Search among crystals that contain arsenic for a target density

Which of 8 crystals that contain arsenic has a density of 4.759 g/cm³, within 0.010 g/cm³, is determined with BLYP in VASP, the density being calculated for one candidate at a time. The mean atomic mass of each candidate is already known and is listed below.

\begin{tabular}{lrr}
\hline
candidate & structure & mean atomic mass (u) \\
\hline
InAs & rock salt & 95 \\
GaAs & wurtzite & 72 \\
Ca3AsP & Pm-3m & 45 \\
TiAs & P4/mmm & 61 \\
BAs & zinc blende & 43 \\
InAs & wurtzite & 95 \\
GaAs & zinc blende & 72 \\
InAs & zinc blende & 95 \\
\hline
\end{tabular}

Earlier results for crystals that contain arsenic indicate that a higher mean atomic mass mostly comes with a higher density, and the candidates are chosen with this in mind.

1. As the first candidate, Ca3AsP is calculated, and its density comes out as 2.394 g/cm³.
2. The result falls short of the target, and a candidate with a higher mean atomic mass is therefore chosen, namely InAs (rock salt) (95 u). It yields 6.094 g/cm³.
3. Too high a value is obtained, so the search moves to a lower mean atomic mass. For GaAs (wurtzite), with 72 u, the result is 4.752 g/cm³.

The target is met by this crystal, so no further candidates are examined.